# Crystals that contain ruthenium with a target degree of spin polarisation near the Fermi level: a computational search

We search 12 crystals that contain ruthenium for a degree of spin polarisation near the Fermi level of 23 %, allowing a tolerance of 2 %. Each candidate is treated individually with Quantum ESPRESSO at the LDA level. Structural relaxation preceded the present calculations and was carried out with PBEsol. Known values of mean atomic mass for the candidates are given below.

| candidate | mean atomic mass (u) |
|---|---|
| Sr2RuSnO6 (Fm-3m) | 49 |
| CoNi2Ru (P-6m2) | 69 |
| La2AlRuO6 (Fm-3m) | 50 |
| Sr2HfRuO6 (C2/m) | 55 |
| AlCoCuRu (P4mm) | 63 |
| MnRu (CsCl type) | 78 |
| CoRhRu2 (Pmm2) | 91 |
| Ta4Co4NiRu (P4/mmm) | 112 |
| CoCuRu2 (Pmm2) | 81 |
| Sr2ZrRuO6 (I4/m) | 46 |
| NiCu2Ru (P4/mmm) | 72 |
| Co4NiRu3 (Amm2) | 75 |

Among crystals that contain ruthenium, previous calculations indicate that a higher mean atomic mass generally accompanies a lower degree of spin polarisation near the Fermi level, and the selection is made accordingly. The initial candidate, NiCu2Ru, returns a degree of spin polarisation near the Fermi level of 41 %. This result is too high, so a crystal with a higher mean atomic mass is chosen next: CoCuRu2, with a mean atomic mass of 81 u. It gives 23 %. Its result meets the target of 23 %, so this is the crystal that was looked for.